# Which biaxial strain in its plane gives PtSe2 (single layer) the maximum zone-centre phonon frequency without LO shift I want

To find the biaxial strain in its plane at which the maximum zone-centre phonon frequency without LO shift of PtSe2 (single layer) comes to 214.52 cm⁻¹, give or take 0.50 cm⁻¹, I did a series of GFN1-xTB runs in tblite 0.8.0. The only settings available for runs are -1.5, 0, +1.5 and +3 %.

I started at 0 %, which gives 218.42 cm⁻¹. The value is above the target. To see which direction lowers it, I ran +1.5 % next and got 214.71 cm⁻¹. The target of 214.52 cm⁻¹ is met within the tolerance, and the search stops.